**Search over strain along [1-100] under uniaxial stress for a given volume per atom in ScAlInN3 (P3m1)**

At which strain along [1-100] under uniaxial stress does the volume per atom of ScAlInN3 (P3m1) reach 10.42 Å³, within 0.01 Å³? This is answered with PET-OMAD-S calculations in UPET 0.3.1. Calculations can be carried out only at the following settings: -4.5, -3, -1.5 and 0 %.

The first run, at 0 %, gives 10.66 Å³.

It is known that stretching a crystal usually gives it more volume. With the current value too high, the search moves to -1.5 %, and the run returns 10.58 Å³.

The last two runs, joined by a straight line, put the target near -4.5 %. -4.5 % is the closest available setting and gives 10.41 Å³.

That result lies within the tolerance, so the search stops here after three runs.

All runs described above are listed below in the order in which they were made.

```
strain (%)  volume per atom (Å³)
0                          10.66
-1.5                       10.58
-4.5                       10.41
```